# Screening crystals of four elements by band gap

Which of 12 crystals of four elements has a band gap of 1.702 eV, to within 0.200 eV? The band gap is calculated with mBJ in VASP, one candidate at a time. The structures used here were relaxed in advance at the PBE level. Known in advance for every candidate is its mean atomic mass, given here.

| candidate | mean atomic mass (u) |
|---|---|
| HfSi2SnO8 (P2_1) | 40.11 |
| ScAlBi2O6 (P4/mmm) | 58.59 |
| In4SbAsP2 (Cm) | 89.74 |
| SrHf2PbO6 (P4/mmm) | 74.78 |
| Mg2Cd3Te4Se (R3m) | 97.52 |
| LaYMgO4 (I4mm) | 45.16 |
| Cs2TlBiF6 (Fm-3m) | 79.32 |
| Ti2SnPb3O9 (Pm) | 65.34 |
| SrSn2PbO6 (Pmm2) | 62.82 |
| SrHfO2F2 (R3m) | 56.02 |
| LuScSi2O7 (C2) | 35.28 |
| NaZr2BiO6 (P4/mmm) | 51.04 |

In earlier results for crystals of four elements, the band gap was mostly smaller where the mean atomic mass was higher. This rule, limited to crystals of four elements, informs the selection.

The first candidate is Ti2SnPb3O9, with a band gap of 2.821 eV.

Too high. The next candidate should have a higher mean atomic mass, so Cs2TlBiF6 (79.32 u) is tried. It gives 4.255 eV.

Cs2TlBiF6 does not follow the guide: its result is further off. Mean atomic mass alone does not decide the matter, and the search continues. Since the value is too high, Mg2Cd3Te4Se is chosen for its higher mean atomic mass of 97.52 u. Its result is 1.609 eV.

That result meets the target of 1.702 eV, and the search stops after three runs.